Which of 9 crystals of space group Cmcm reaches a maximum zone-centre phonon frequency without LO shift of 1202 cm⁻¹, within 20 cm⁻¹? Candidates are calculated one after another with CHGNet 0.3.0 in the chgnet package.

Known mean atomic mass for all candidates is listed below.

| candidate | mean atomic mass (u) |
|---|---|
| CdSeO4 | 43 |
| BiAsO4 | 58 |
| MgSeO4 | 28 |
| C | 12 |
| NbAsO4 | 39 |
| CuSeO4 | 34 |
| K2SeOF4 | 31 |
| Si | 28 |
| VGa | 60 |

The choice is guided by earlier results for crystals of space group Cmcm: where the mean atomic mass is higher, the maximum zone-centre phonon frequency without LO shift is mostly lower.

The search starts with CuSeO4: maximum zone-centre phonon frequency without LO shift is 696 cm⁻¹.

C follows, chosen for its lower mean atomic mass of 12 u. Result: 1204 cm⁻¹.

The result lies within the tolerance, so the search stops at this crystal.